This example shows how to search 11 crystals of space group Imm2 that contain phosphorus for a density of 5.16 g/cm³, to within 0.08 g/cm³, by calculating the density of one candidate at a time with LDA in Quantum ESPRESSO.

We can make use of the mean atomic mass, which is known for every candidate and given in this table.

| candidate | mean atomic mass (u) |
|---|---|
| Hf3Si3P8 | 62 |
| Al2InP3 | 44 |
| Al3As2P | 44 |
| Al3SbAsP | 51 |
| In3As2P | 88 |
| B3PN2 | 15 |
| In3SbAsP | 95 |
| Ga3SbAsP | 73 |
| P3N5 | 20 |
| GaIn2P3 | 65 |
| AlIn2P3 | 58 |

In earlier results for crystals of space group Imm2 that contain phosphorus, the mean atomic mass and the density mostly rise together, with a higher mean atomic mass going with a higher density. This tells us which candidate to pick.

Our first calculation is for Al2InP3, and it gives 3.38 g/cm³. Too low. Following the rule of thumb, we move to a higher mean atomic mass and try In3As2P (88 u), which gives 5.50 g/cm³. A straight line through the last two results puts the target at a mean atomic mass of about 81 u. Of the crystals left, Ga3SbAsP comes nearest, with 73 u, and it gives 5.27 g/cm³. If we draw a straight line through the last two results, the target falls at a mean atomic mass of roughly 66 u. The closest remaining candidate is GaIn2P3 (65 u), which gives 4.75 g/cm³. It is worth pausing to see why we stop here. The guiding rule, together with what we have calculated, tells us that mean atomic mass ought to lie between 65 u and 73 u. When we check the remaining candidates, none of them does. The best result we obtained was for Ga3SbAsP, at 5.27 g/cm³, after four runs in all.